# Finding the pressure that gives Ca3PbO (Pm-3m) a chosen minimum optical phonon frequency

Which pressure gives Ca3PbO (Pm-3m) a minimum optical phonon frequency of 102 cm⁻¹, within 1 cm⁻¹? To find out, we calculate the minimum optical phonon frequency with PBEsol in VASP at several settings. The choice is restricted to 0, 1, 2 and 3 GPa, since these are the only settings at which a run can be made.

Starting at 0 GPa, we find 93 cm⁻¹.

An extreme setting was used first, and it produced a value below what we want. The search can only go one way from there. The next run, with 2 GPa, gives 102 cm⁻¹. That is close enough to the target of 102 cm⁻¹, so we stop.